Calculations with r2SCAN in GPAW are used to identify which of 12 crystals of space group R3m reaches a minimum direct gap of 0.87 eV, within 0.10 eV, by taking the candidates one at a time.

Before the search begins, it helps to recall the formation energy of each candidate, which earlier calculations have already provided. These values are given in the following table.

```
candidate	formation energy (eV/atom)
HfSiSn2O8	-2.2194
CsGeI3	-1.0957
CsAlBr2Cl2	-1.4242
NaAsIN	0.0646
CsGeCl3	-1.5389
CdSnSeS	-0.5303
NaNbO3	-2.7499
GeSnTeSe	-0.2127
NbInCS	-0.2961
MgPbTeSe	-0.8582
Ca2TeSe	-1.8030
RbS3Br	-0.4385
```

Since earlier results for crystals of space group R3m show that a higher formation energy mostly goes with a smaller minimum direct gap, the formation energy of each candidate serves as a guide in choosing which one to try.

Taking HfSiSn2O8 first, we obtain 3.59 eV.

That result is too high, so a crystal with a higher formation energy comes next: GeSnTeSe, whose formation energy is -0.2127 eV/atom. It gives 0.57 eV.

A linear estimate from the last two results places the target at a formation energy of roughly -0.4120 eV/atom. Among those left, RbS3Br, with -0.4385 eV/atom, is nearest, and its result is 1.93 eV.

The linear estimate based on the two most recent results is a formation energy of about -0.2625 eV/atom. NbInCS comes closest among the remaining crystals, at -0.2961 eV/atom, and gives 0.85 eV.

With that, the search is over, since this crystal matches the target within the tolerance after four runs.